For GaTe (single layer), the mean nearest-neighbour distance depends on the share of Te replaced by Se. Runs with r2SCAN in VASP find the share of Te replaced by Se that gives 2.511 Å, within 0.005 Å. Only the settings 0, 33.3, 66.7, 83.3 and 100 % can be computed.

Start at 0 %. The run gives 2.547 Å. The value from the first run is too high. That run used an extreme setting, so only one direction is left. We take 66.7 % next. The result is 2.471 Å. A linear estimate from the last two runs gives about 32 %. The run is made at 33.3 %, the nearest setting. Result: 2.509 Å. This is close enough. The search stops.